This section identifies which of 10 crystals that contain molybdenum has a shear modulus of 54.97 GPa, within 5.00 GPa. The shear modulus is calculated for one candidate at a time with PET-OMat-S in UPET. Each candidate's formation energy has been determined in earlier calculations. The values are as follows.

| candidate | structure | formation energy (eV/atom) |
|---|---|---|
| CuIrMo2 | Pmm2 | -0.0495 |
| Ti3Ru2Mo | P4/mmm | -0.5242 |
| W3MoSi8 | C2/m | -0.3722 |
| TiMoCN | R3m | -0.7575 |
| TiMoCN | P4/mmm | -0.6532 |
| Nb3MoN4 | Pmm2 | -0.8515 |
| VMoN2 | Pmm2 | -0.8501 |
| Mo3Te | Fm-3m | 0.4769 |
| Ti2CrAl12Mo | P4/mmm | -0.3129 |
| Zr2TiMoSi8 | P2 | -0.5111 |

Among crystals that contain molybdenum, a higher formation energy has in earlier results mostly gone together with a lower shear modulus, and the selection follows this relation.

1. The initial calculation, for VMoN2, yields 196.87 GPa.
2. The value lies above the target. The search therefore moves to CuIrMo2, with a higher formation energy of -0.0495 eV/atom, and obtains 89.82 GPa.
3. As the result exceeds the target, the next candidate has a higher formation energy. This is Mo3Te, at 0.4769 eV/atom, which gives 25.19 GPa.

The search ended without a match. The results so far and the rule that guided the search place the wanted crystal at a formation energy between -0.0495 eV/atom and 0.4769 eV/atom, but none of the untried candidates lies in that range. The closest result was that of Mo3Te, at 25.19 GPa.